The task is to find the pressure that gives Re (hcp) an elastic constant C33 of 724.67 GPa within 3.00 GPa. Each run is a PBEsol calculation in Quantum ESPRESSO. Runs are restricted to the following settings: 0, 2, 4 and 8 GPa.

A first calculation at 0 GPa returns 708.66 GPa. The opening run was at the limit of the settings and gave too low a value. All other settings are therefore on the same side, and 4 GPa came next. It returned 736.55 GPa. From the last two runs, a linear estimate lands at about 2.3 GPa. At 2 GPa, the closest setting available, the result is 722.68 GPa. That is within the tolerance, so the search stops here.